### Finding a target volume per atom among crystals that contain scandium

We search 10 crystals that contain scandium for a volume per atom of 20.87 Å³ within 0.50 Å³, running optB88-vdW in CP2K on one candidate after another. We have the mean atomic mass for all candidates in advance, as listed here.

| candidate | structure | mean atomic mass (u) |
|---|---|---|
| Sc2TeSe | R-3m | 74.1 |
| Sc2AlP3 | P-6m2 | 35.0 |
| Sc5In2N7 | C2/m | 39.5 |
| ScAs | rock salt | 59.9 |
| ScTaO4 | P-4m2 | 48.3 |
| Sc3TlB | Pm-3m | 70.0 |
| YSc2AlN4 | Pmmm | 32.7 |
| Sc2Te2Se | R-3m | 84.8 |
| CuScO2 | R-3m | 35.1 |
| ScAu | CsCl type | 121.0 |

The choice draws on earlier results for crystals that contain scandium: where the mean atomic mass is higher, the volume per atom is mostly larger as well.

1. First, CuScO2 yields 12.96 Å³.
2. Below target. Next comes Sc2TeSe, with a higher mean atomic mass (74.1 u), and the result is 23.07 Å³.
3. Fitting a straight line to the last two points gives a mean atomic mass of roughly 65.6 u. Of the remaining crystals, Sc3TlB comes closest at 70.0 u. It yields 20.41 Å³.

With 20.41 Å³, Sc3TlB satisfies the target of 20.87 Å³. We stop after three runs.